**Selecting among crystals that contain palladium by Debye temperature**

The aim here is to find which of 11 crystals that contain palladium has a Debye temperature of 239.85 K within 6.00 K, calculating the Debye temperature with LDA in the unnamed plane-wave code for one candidate at a time. Earlier calculations give the volume per atom of every candidate, and these values are collected in the following table.

\begin{tabular}{lrr}
\hline
candidate & structure & volume per atom (Å³) \\
\hline
Cr2Pd5Pt & I4/mmm & 13.71 \\
Cu3Au4PdSn4 & C2/m & 17.42 \\
PdAsP & Cc & 17.44 \\
Pd2As3P & P1 & 18.11 \\
PdPt3Te8 & R-3 & 23.32 \\
YPdSn & half-Heusler & 22.79 \\
ScPdSn & half-Heusler & 20.45 \\
NiCuPdSb & Pmmm & 13.74 \\
LiPd7 & Fm-3m & 13.81 \\
PdPt3Te5Se3 & R3 & 21.62 \\
CePdSn & half-Heusler & 23.65 \\
\hline
\end{tabular}

The choice of candidates was guided by a trend seen earlier for crystals that contain palladium: where the volume per atom is larger, the Debye temperature is mostly lower.

The search begins with Pd2As3P, which gives a Debye temperature of 334.99 K.

The value is too high, which points to a crystal with a larger volume per atom, and CePdSn, whose volume per atom is 23.65 Å³, yields 238.24 K.

This crystal meets the target within the tolerance and ends the search.